The task is to find, among 13 films that contain mercury, one with a band gap of 2.08 eV to within 0.08 eV. I run PBE in GPAW for one candidate after another. The table gives the mean nearest-neighbour distance of each candidate, taken from earlier calculations.

| candidate | crystal structure | film | mean nearest-neighbour distance (Å) |
|---|---|---|---|
| ZnHgS2(11-20) | R3m | 6.0 Å | 2.35 |
| Lu3AuHg2Sn3(110) | – | 7 Å, Hg at the surface | 2.90 |
| ZnHgSeS(11-20) | P3m1 | 4.1 Å | 2.36 |
| HgAs2O6(11-20) | P-31m | 7.4 Å | 1.84 |
| HgSbTe2(11-20) | P-6m2 | 7.7 Å | 2.89 |
| CdHgTeSe(11-20) | R3m | 9.1 Å | 2.69 |
| ScAgHg(100) | – | 7 Å, Hg at the surface | 2.91 |
| SrLu2Hg3(110) | – | 8 Å, Lu at the surface | 3.25 |
| HgSe(10-10) | P3_221 | 4.9 Å | 2.66 |
| Na2HgO2(100) | I4/mmm | 6.9 Å | 2.07 |
| Hg2SeS(11-20) | P3m1 | 8.7 Å | 2.55 |
| Mn2GaHg(101) | – | 9 Å, Hg at the surface | 2.64 |
| ZnHgTeSe(11-20) | R3m | 4.4 Å | 2.53 |

In earlier results for films that contain mercury, the band gap mostly went down when the mean nearest-neighbour distance went up. This guides the search. The first candidate is ZnHgS2(11-20), with a band gap of 1.53 eV. Since this falls short, the next candidate should have a smaller mean nearest-neighbour distance. I choose Na2HgO2(100), at 2.07 Å, and get 0.93 eV. With Na2HgO2(100) the result went the wrong way, which shows that the mean nearest-neighbour distance is not the only factor. I carry on. Since the result is below the target, we pick HgAs2O6(11-20), with a smaller mean nearest-neighbour distance of 1.84 Å. Result: 2.09 eV. That matches the target of 2.08 eV within the tolerance, and I stop after three runs.